The runs below seek the biaxial strain in the (111) plane at which AlP (zinc blende) has a density of 2.398 g/cm³, within 0.006 g/cm³. All of them were carried out with PBEsol in Quantum ESPRESSO. Because runs are possible only at -2.4, -1.6, -0.8 and 0 %, any setting outside this list lies beyond what the data set can address.

The first run, at 0 %, gives 2.355 g/cm³.

The value so far was too low, and since stretching a crystal usually lowers its density, the search moved to -0.8 %, which gave 2.382 g/cm³.

From a straight line through the previous two points, the target should lie at about -1.27 %. The run at -1.6 %, the closest setting available, returns 2.410 g/cm³.

Although the target of 2.398 g/cm³ lies between the results of -1.6 % and -0.8 %, which are neighbours among the available settings, neither result is within the tolerance, so no setting was found. Of the two, -1.6 % is closer, at 2.410 g/cm³, and a straight line through both results reaches the target near -1.26 %.